For AlInO3 (R3c), we search for the share of Al replaced by Ga that gives a band gap of 2.26 eV, within 0.04 eV. Each run uses PBE in SIESTA 5.4.2. The workflow accepts only 0, 25, 50, 75 and 100 % as settings, so the answer has to come from this list.

We begin with 100 %, which gives 1.40 eV. Our first run sits at an extreme setting, and its value comes out too low. Only settings on one side remain, so we try 75 % next, which gives 1.67 eV. A straight line through the last two runs reaches the target at about 20 %. The nearest available setting is 25 %, which gives 2.11 eV. From the last two runs, a linear estimate gives about 8 %. The nearest setting we can use is 0 %, and it gives 2.28 eV. With this result inside the tolerance, the search is complete.